Determination of the biaxial strain in the (0001) plane required for a given density of AlInO3 (R3c)

For AlInO3 (R3c), the biaxial strain in the (0001) plane is sought at which the density equals 5.90 g/cm³ within a tolerance of 0.01 g/cm³. The calculations use PBE in VASP. At settings other than 0, +0.5, +1 and +1.5 %, no runs could be done.

At 0 %, the first calculation yields 5.98 g/cm³. It is known that stretching a crystal usually lowers its density. With the current value too high, the search therefore moves to +0.5 %, where the result is 5.94 g/cm³. A linear estimate from the last two results places the target near +1.00 %. The run is made at +1 %, the closest available setting, and yields 5.90 g/cm³. This result is close enough to the target of 5.90 g/cm³, so the search stops here, after three runs in total.